# Dependence of the lattice parameter b of Al3Cu2Ir (Fmm2) on pressure

Target: a lattice parameter b of 8.363 Å ± 0.004 Å for Al3Cu2Ir (Fmm2). Parameter varied: pressure. Method: revPBE, SIESTA. Calculations can be carried out at the following settings only: 0, 1.5, 3 and 6 GPa.

First setting: 1.5 GPa. Result: 8.382 Å. At this stage the result is too high, and pressure usually shortens the lattice parameters. Setting 6 GPa is therefore run next. It gives 8.320 Å. The last two runs, joined by a straight line, place the target at about 2.9 GPa. At 3 GPa, the nearest setting available, the result is 8.361 Å. At 3 GPa, with 8.361 Å, the target is met. The search took three runs.